Which of 10 crystals that contain bismuth has an effective electron mass of 0.462 mₑ, within 0.030 mₑ? The effective electron mass is calculated with PBEsol in VASP, one candidate at a time.

Earlier calculations provide the band gap of each candidate, as listed below.

| candidate | band gap (eV) |
|---|---|
| Li4TaNbVBiO12 (R3) | 1.6 |
| NbBiO4 (P2/c) | 2.2 |
| Ta2AgBiO7 (P4/mmm) | 1.6 |
| CsKAgBiI6 (F-43m) | 0.6 |
| AlBiO4 (P3_221) | 1.2 |
| AlCoBi2O6 (R3) | 0.7 |
| ScBiO3 (P-3m1) | 1.7 |
| SrBi2O6 (P-31m) | 1.3 |
| V2BiSbO8 (P422) | 0.7 |
| Ta2Fe2BiSb (P-4m2) | 0.8 |

The choice of candidates is guided by a trend seen in earlier results for crystals that contain bismuth, in which a larger band gap is mostly accompanied by a larger effective electron mass.

The first calculation, for CsKAgBiI6, yields 0.200 mₑ. The last result lies below the target, which points to a crystal with a larger band gap. Ta2Fe2BiSb, at 0.8 eV, produces 0.360 mₑ. With the value below the target, AlBiO4 is chosen for its larger band gap of 1.2 eV. Its result is 0.446 mₑ. The result identifies this crystal as the one sought, which concludes the search.